# Finding the thickness of a film with (110) faces that gives Ti (fcc) the wanted density of states near the Fermi level

We look for the thickness of a film with (110) faces that brings the density of states near the Fermi level of Ti (fcc) to 1.223 states/eV per atom, to within 0.020 states/eV per atom, calculating with r2SCAN in the unnamed plane-wave code. The settings available for the runs were 4.3, 8.6, 12.9 and 17.2 Å, and no others.

Our first run is at 4.3 Å, and it comes out at 0.943 states/eV per atom. With the first run at an extreme setting and its value too low, every remaining setting lies on one side of it. Of these, we take 12.9 Å next, and it gives 1.389 states/eV per atom. With the target between the results at 4.3 Å and 12.9 Å, 8.6 Å is the natural next choice. It gives 1.209 states/eV per atom. Since the result now agrees with the target within the tolerance, no further runs are needed.